The task is to find the biaxial strain in its plane at which WSe2 (single layer) has a mean nearest-neighbour distance of 2.561 Å. A deviation of 0.001 Å is allowed. Each run is a calculation with PBE, done in Quantum ESPRESSO 7.5. Only the following settings can be computed: -1, 0, +1 and +2 %.

We start at 0 %. The result is 2.548 Å. The value so far is too low. We know that stretching a crystal usually moves its atoms apart. So the next setting is +1 %, on the side this points to. It gives 2.555 Å. A linear estimate from the last two runs gives about +1.9 %. The nearest available setting is +2 %. There we get 2.562 Å. This meets the target of 2.561 Å within the tolerance. The search took three runs.